### Crystals of space group Pmc2_1: a search on density

There are 11 crystals of space group Pmc2_1 to choose from. We want one whose density is 3.0 g/cm³, to within 0.2 g/cm³. The density is calculated for each candidate in turn, with CP2K at the PBE level. Known values of mean atomic mass for the candidates:

| candidate | mean atomic mass (u) |
|---|---|
| NiPdSi2 | 55.32 |
| CoPdSi2 | 55.38 |
| TiIrSi2 | 74.06 |
| YTaGe2 | 103.78 |
| AlBPN | 20.69 |
| HfNbCo2Si2 | 74.24 |
| InAlN2 | 42.45 |
| TiSiO4 | 23.32 |
| GaCo4Ge3 | 65.42 |
| TiNi2MoSi2 | 52.90 |
| Al2PN | 24.74 |

In earlier results for crystals of space group Pmc2_1, candidates whose mean atomic mass is higher mostly have a density that is higher. We rely on this when choosing.

For TiIrSi2, the first candidate, we get 8.6 g/cm³. Since the value is too high, we look for a lower mean atomic mass. AlBPN has 20.69 u. It gives 2.9 g/cm³. The result is close enough to the target. So this crystal is the one we wanted.